## How to set the biaxial strain in the (0001) plane so that SiO2 (P6_222) reaches a chosen strain normal to the plane

We want the biaxial strain in the (0001) plane at which SiO2 (P6_222) has a strain normal to the plane of 0.623 %, give or take 0.100 %. The runs below use PBEsol in SIESTA 5.4.2. The choice is limited to -1, -0.5, +0.5 and +1 %, so any answer has to be one of those.

At -1 % the result is 1.188 %. At this point the result is too high. The physics helps here: a crystal that is stretched in a plane usually gets thinner across it. So -0.5 % is the sensible next step, and it returns 0.598 %. That is within the tolerance, so the search stops here. Between the runs, 0.623 % itself would be hit at around -0.521 %.